Problem: find the biaxial strain in the (10-10) plane for which the minimum direct gap of ScTlS2 (P6_3/mmc) is 1.871 eV, within 0.020 eV. Method: calculations with r2SCAN, carried out in the unnamed plane-wave code. The available settings are -2, -1, 0, +1 and +2 %, and no other values can be run.

The first run, at +2 %, gives 2.076 eV.

Next comes 0 %, which gives 1.984 eV. It is chosen because the first run, made at the extreme setting, gave a value that was too high, so only settings on the opposite side are left to try.

From a straight line through the two latest points, the target should be near −2.5 %. At −2 %, the nearest possible setting, we get 1.734 eV.

A straight line through the last two runs reaches the target at about −0.9 %. The nearest available setting is −1 %, which gives 1.861 eV.

This is within the tolerance of the target, so the search ends here.